The task is to find, among 10 crystals of space group Fm-3m that contain ruthenium, a crystal whose maximum atomic spin moment is 1.61 μB to within 0.03 μB. Each candidate is calculated separately using VASP with r2SCAN. All structures were relaxed beforehand with PBEsol, and I kept them fixed for the calculations reported here. The table below gives the density of states near the Fermi level of each candidate, as known from earlier calculations.

```
candidate,DOS within 0.2 eV of the Fermi level (states/eV per atom)
HfRuSn2O6,0.3
Sr2RuSnO6,0.4
Ba2TaRuO6,0.3
GaRu3,0.9
TaRuSn2O6,0.3
CaRu2GeO6,0.2
BaSrRu2O6,0.3
HfRuPb2O6,0.3
Ba2RuSnO6,0.5
AlRu3,0.9
```

For crystals of space group Fm-3m that contain ruthenium, the maximum atomic spin moment is mostly larger where the density of states near the Fermi level is higher, according to earlier results. This guided my choice. The first calculation, for CaRu2GeO6, gives 1.41 μB. Since the result is too low, I moved to HfRuSn2O6, whose density of states near the Fermi level is higher at 0.3 states/eV per atom. The result is 1.41 μB. The value is too low. So the next pick is Ba2RuSnO6, whose density of states near the Fermi level is higher, at 0.5 states/eV per atom. It gives 1.48 μB. The value is below the target. I therefore chose GaRu3, with its higher density of states near the Fermi level of 0.9 states/eV per atom, and got 1.60 μB. This crystal is the one that matches the target of 1.61 μB, so the search is complete.